Among 12 crystals that contain gallium, one with an elastic constant C11 of 183 GPa (tolerance 10 GPa) is wanted. Candidates are calculated singly with PBEsol in VASP.

For each candidate, the formation energy is already known from previous calculations:

| candidate | structure | formation energy (eV/atom) |
|---|---|---|
| Ga2BSbAs2 | I-4m2 | 0.085 |
| GaBiO3 | cubic perovskite | −1.457 |
| TaGaO4 | I4_1/amd | −2.439 |
| AlGaBiSb | P3m1 | 0.009 |
| AlGa3Sb2As2 | P-4m2 | −0.184 |
| Al3GaAs3P | R3m | −0.431 |
| Al3GaInSb5 | R3m | −0.090 |
| GaIn2As2P | I-4m2 | −0.222 |
| GaFe3C | Pm-3m | −0.145 |
| LiGa | Fd-3m | −0.344 |
| Al2Ga2Sb3P | P-4m2 | −0.133 |
| Zr2GaSb3 | P-4m2 | −0.652 |

In earlier results for crystals that contain gallium, the elastic constant C11 is mostly lower where the formation energy is higher. The search relies on this within these crystals. For LiGa, the first candidate, the calculated elastic constant C11 is 69 GPa. That is too low, so a crystal with a lower formation energy comes next: Zr2GaSb3, with a formation energy of −0.652 eV/atom. It gives 178 GPa. This crystal matches the target of 183 GPa, and the search ends after two runs.